### Target band gap for MoSeS (single layer), varying the biaxial strain in its plane

For MoSeS (single layer), the biaxial strain in its plane is varied until the band gap is 1.559 eV within 0.020 eV. Each run is a PBE calculation in VASP. We can run at 0, +0.5, +1 and +2 %, nothing in between.

First run at +2 % gives 1.147 eV.

+0.5 % comes next, because the first run, made at an extreme setting, gave too low a value and left settings on one side only. Result: 1.457 eV.

By a straight line through the last two points, the target lies at about +0.01 %. The run at 0 %, the closest setting available, gives 1.566 eV.

Target reached within the tolerance after three runs, so no further runs are needed.